## Dependence of the density of Si4Ge (R3m) on the biaxial strain in the (0001) plane

This section describes how I searched for the biaxial strain in the (0001) plane at which the density of Si4Ge (R3m) equals 2.96 g/cm³ within 0.01 g/cm³, with calculations at the Tersoff level in LAMMPS. Only -1.5, -0.75, 0, +0.75 and +1.5 % can be used as settings.

The first run, at 0 %, gives 2.99 g/cm³.

The value so far is too high. Since stretching a crystal usually lowers its density, I moved to +1.5 %, which gave 2.93 g/cm³.

Drawing a straight line through the two most recent results puts the target at roughly +0.75 %. The nearest setting I can use is +0.75 %. It gives 2.96 g/cm³.

This falls within the tolerance, which ends the search after three runs.